The question here is which biaxial strain in the (001) plane brings the volume per atom of HfGe2 (Cmcm) to 17.27 Å³, within 0.02 Å³. We answer it with PET-OMAD-S calculations in UPET. The choice is limited to the settings that can actually be calculated, namely -1, -0.5, 0, +0.5 and +1 %.

The first run, at 0 %, gives 17.43 Å³. The value so far is too high. Since stretching a crystal usually gives it more volume, the next setting to try is -0.5 %, which gives 17.33 Å³. The last two runs, joined by a straight line, reach the target at roughly -0.80 %. So the next run is at -1 %, the nearest setting available, giving 17.24 Å³. The target of 17.27 Å³ turns out to lie in a gap between two neighbouring settings, -1 % and -0.5 %. Neither result is within the tolerance, so no setting qualifies. The closer one is -1 %, with 17.24 Å³, and a straight-line estimate between them places the target at about -0.83 %.